### In4SbAs3 (P-43m): setting the lattice parameter a by changing the share of In replaced by Cd

For In4SbAs3 (P-43m), the share of In replaced by Cd is changed until the lattice parameter a is 6.22 Å, within 0.01 Å. All runs are done with revPBE+D3 in SIESTA. Only the values 0, 6.25, 12.5 and 25 % can be sampled in the calculations.

A first run at 0 % yields 6.28 Å. Run one used the outermost setting, and the value came out too high. The remaining settings are all on one side. The search moved to 12.5 %. This run gave 6.26 Å. The direction was right, but the step was too small. A run further on, at 25 %, gives 6.22 Å. The result is within the tolerance, so the search stops. In total we made three runs.